# Searching among crystals that contain cadmium for a crystal with a chosen formation energy

Which of 15 crystals that contain cadmium has a formation energy of -0.596 eV/atom, to within 0.060 eV/atom? The formation energy is calculated for one candidate after another with PBEsol in VASP.

Each candidate's mean nearest-neighbour distance, taken from earlier calculations, appears in the following table.

```
candidate      structure  mean nearest-neighbour distance (Å)
HgCdSe2               Cm                               2.6454
MgCdPb2As4           I-4                               2.6434
CdBiS2Br            C2/m                               2.6375
HfTiCd2O6             R3                               2.0193
MgZnCd2O4            R3m                               2.0215
Mg2Cd2TeS3          P3m1                               2.5244
Cd4Pb4SeS7            Cm                               2.6172
MgCd4Te3Se2        I-4m2                               2.7096
ZnCdSn2Sb4           I-4                               2.7032
CdSnO2            P4/mmm                               2.4185
CdCu2SnSe4          Aem2                               2.4284
Cd4HgSe5          P6_3mc                               2.6407
HfCd2        cubic Laves                               2.9361
MgCd3S4             Cmmm                               2.6599
BeCd2Te3            P3m1                               2.6222
```

The choice of candidates draws on earlier results for crystals that contain cadmium, in which those with a larger mean nearest-neighbour distance mostly show a higher formation energy.

Starting with MgZnCd2O4, the calculation gives -1.508 eV/atom. Since the result is too low, CdSnO2 is chosen next for its larger mean nearest-neighbour distance of 2.4185 Å, and it gives -0.980 eV/atom. Joining the last two results by a straight line gives a mean nearest-neighbour distance of about 2.7072 Å. MgCd4Te3Se2, with 2.7096 Å, is nearest among those left and yields -0.569 eV/atom. The search is complete after three runs, since this crystal meets the target.